The question considered here is the pressure at which NbRuW2O8 (Cmmm) attains a change in volume per atom of -1.17 %, with a tolerance of 0.10 %. Calculations with PBE, carried out in SIESTA, are used to answer it. Calculations are available only at 3, 6, 9 and 12 GPa.

Starting at 6 GPa, the calculation gives -2.15 %. The value is too low, and one run alone does not indicate the direction of change. A second run at 12 GPa is therefore made, giving -4.07 %. A linear estimate from the last two runs places the target at about 2.9 GPa. The run is made at 3 GPa, the nearest available setting, and gives -1.12 %. This is within the tolerance of the target, and the search ends here.